### Finding the biaxial strain in the (001) plane that gives Zn3Hg2Te4Se (Imm2) a set in-plane stress

We calculate the in-plane stress of Zn3Hg2Te4Se (Imm2) with LDA in VASP 6.6.1 at several values of the biaxial strain in the (001) plane until it equals 0.928 GPa within 0.200 GPa. Only the settings -3, -1.5, +1.5 and +3 % are available for runs.

The run at +3 % comes out at 1.573 GPa. Because more stretching needs more tensile stress, a value that is too high calls for +1.5 %. Result: 0.827 GPa. This lies within the tolerance. Done after two runs.